The goal here is to find, among 10 crystals that contain arsenic, a crystal with an effective hole mass of 0.184 mₑ, within 0.010 mₑ. Each candidate is calculated separately with r2SCAN+SOC in the unnamed code.

The table below collects the band gap of the candidates, taken from earlier calculations.

| candidate | band gap (eV) |
|---|---|
| Al3SbAsP (P3m1) | 0.6 |
| MgZnSi2Sb2As2 (C2) | 0.6 |
| B3SbAsP (P3m1) | 0.5 |
| ZnSiSbAs (I2_12_12_1) | 0.5 |
| Cd2SiGeAs2P2 (C2) | 1.2 |
| Sc3AgAs2Se2 (P-4m2) | 1.3 |
| Cd2SiGeAs4 (I-4) | 0.5 |
| Al2GaSb2As (Cm) | 1.0 |
| Al3AgAs2Se2 (P-4m2) | 1.6 |
| Al2InSb2As (Cm) | 0.9 |

Among crystals that contain arsenic, earlier results suggest that the effective hole mass is mostly larger when the band gap is larger. The search makes use of this trend.

The search starts with Al2GaSb2As, which gives 0.162 mₑ.

Since the result is below the target, we look for a larger band gap. Cd2SiGeAs2P2, at 1.2 eV, gives 0.189 mₑ.

The result for Cd2SiGeAs2P2 is 0.189 mₑ, which meets the target. This ends the search.